At which biaxial strain in the (0001) plane does the effective hole mass of NaLiNb2O6 (R3) come to 2.887 mₑ, within 0.030 mₑ? This was determined from r2SCAN calculations in VASP. Structural relaxation had been carried out beforehand with PBEsol. Within this study, runs can be made at -2, -1, 0, +1 and +2 % and at no other setting.

We started at 0 %, which gives 2.479 mₑ.

Being too low, the result alone does not indicate the way to go, so we tried +1 % next and obtained 2.631 mₑ.

A straight line through the last two runs reaches the target at about +2.7 %. The nearest available setting, +2 %, gives 2.900 mₑ.

No further settings were tried, as this value falls within the tolerance. The search thus required three runs.

All calculations from this search appear in the following table, in the order in which they were run.

```
strain (%)	hole mass (mₑ)
0	2.479
1	2.631
2	2.900
```